Sought among 11 crystals that contain cobalt: a density of 4.4 g/cm³, within 0.2 g/cm³. Candidates are calculated one at a time with PET-OMAD-S in UPET 0.3.1. Mean atomic mass, already known, for each candidate:

| candidate | structure | mean atomic mass (u) |
|---|---|---|
| CoPdSbAs | Pmm2 | 90.5 |
| Co2PF | R-3m | 42.0 |
| InCoAuBi | Pmn2_1 | 144.9 |
| LuYCo6B4 | P6/mmm | 55.1 |
| Al5Co2 | P6_3/mmc | 36.1 |
| Nb4CoSi | P4/mcc | 76.4 |
| Co3NiSi8 | Pmmm | 38.3 |
| LiCo6P4 | P-6m2 | 44.0 |
| MgCo6Si3Ge3 | P-6m2 | 52.3 |
| ZrHfCo4Si4 | C2/m | 61.8 |
| LiCoSe2 | R-3m | 56.0 |

The search is guided by earlier results for crystals that contain cobalt: where the mean atomic mass is higher, the density is mostly higher as well. Co3NiSi8 first. Its density comes out as 5.1 g/cm³. The value is above the target, so the next candidate has a lower mean atomic mass. This is Al5Co2 (36.1 u), which gives 4.5 g/cm³. This crystal is the one looked for, and the search ends here.